Calculations with HSE06 in the unnamed plane-wave code are made for one candidate at a time to find which of 13 crystals that contain lithium has a band gap of 2.5 eV to within 0.2 eV. The geometries were taken from a previous relaxation with PBEsol.

The mean atomic mass is already known for all candidates and is listed as follows.

```json
[
  {"candidate": "Li2O (Pn-3m)", "mean atomic mass (u)": 10.0},
  {"candidate": "Li4CuAg3S4 (I-42m)", "mean atomic mass (u)": 45.3},
  {"candidate": "Li3Ag2F5 (Immm)", "mean atomic mass (u)": 33.2},
  {"candidate": "Li4MgZnSiGeO8 (Pm)", "mean atomic mass (u)": 21.6},
  {"candidate": "LiYSe2 (R-3m)", "mean atomic mass (u)": 63.4},
  {"candidate": "Li3Al2GaO6 (C2/m)", "mean atomic mass (u)": 20.0},
  {"candidate": "NaLi2Sc3N3Cl3 (Cm)", "mean atomic mass (u)": 26.7},
  {"candidate": "Li2SeC2SN2 (Pm)", "mean atomic mass (u)": 22.1},
  {"candidate": "LiTaO3 (R3c)", "mean atomic mass (u)": 47.2},
  {"candidate": "LiAuRe2O8 (I-4)", "mean atomic mass (u)": 58.7},
  {"candidate": "Li2CO3 (C2/m)", "mean atomic mass (u)": 12.3},
  {"candidate": "Li2PtO2 (Immm)", "mean atomic mass (u)": 48.2},
  {"candidate": "Li2NbBiO6 (R3)", "mean atomic mass (u)": 41.2}
]
```

Guiding rule, from earlier results for crystals that contain lithium: the mean atomic mass and the band gap mostly move in opposite directions, so a higher mean atomic mass points to a smaller band gap.

Run 1: Li2CO3, 6.5 eV.

Too high. Moving to a higher mean atomic mass, Li2PtO2 (48.2 u) is calculated and yields 3.6 eV.

By a linear estimate the target corresponds to a mean atomic mass of about 61.8 u. The nearest remaining candidate, LiYSe2 (63.4 u), gives 2.2 eV.

Fitting a straight line to the last two results gives a mean atomic mass near 60.1 u. LiAuRe2O8, with 58.7 u, is closest among those left and returns 2.4 eV.

That matches the target of 2.5 eV, so this crystal is the one sought. The search is complete after four runs.